**Search for the biaxial strain in the (110) plane that gives MgO (rock salt) the wanted mean nearest-neighbour distance**

At which biaxial strain in the (110) plane does the mean nearest-neighbour distance of MgO (rock salt) reach 2.120 Å, within 0.001 Å? This was determined with rigid-ion Morse calculations in LAMMPS 22 Jul 2025. Only the settings -1, 0, +1 and +2 % were accessible in the calculations.

At +1 %, the initial value is 2.124 Å. It is known that stretching a crystal usually moves its atoms apart. With the current value too high, 0 % is chosen next and yields 2.120 Å. This meets the target: at 0 % the value is 2.120 Å, after two runs in total.